Using UPET 0.3.1 and PET-OMat-S, we look for the biaxial strain in the (001) plane at which the calculated volume per atom of Ti2NiWSi4 (Pm) equals 13.94 Å³, allowing a deviation of 0.02 Å³. For this task, the runs have been set up at -2.4, -1.2, 0, +1.2 and +2.4 % and at no other settings.

Our first run is at +1.2 %, and it comes out at 14.03 Å³. Our current result is too high, and we know that stretching a crystal usually gives it more volume. This tells us which side of the range to search, and the next run, with 0 %, gives 13.95 Å³. This result is within the tolerance, which completes the search.